**Protocol: setting the electron affinity of CaF2 (fluorite) through the thickness of a film with (311) faces**

Target: an electron affinity of 1.081 eV for CaF2 (fluorite), within 0.007 eV, reached by adjusting the thickness of a film with (311) faces. Method: r2SCAN, in the unnamed plane-wave code. Calculations are available only at the following settings: 6.5, 11.4, 16.3 and 21.2 Å.

We begin at 16.3 Å, which yields 1.063 eV. A second run at 21.2 Å is needed, as the value is too low and one point alone cannot show which way to go. It yields 1.061 eV. After a step in the wrong direction, the search reverses, and the next run at 11.4 Å returns 1.081 eV. The result lies close enough to the target of 1.081 eV, and the search stops after three runs.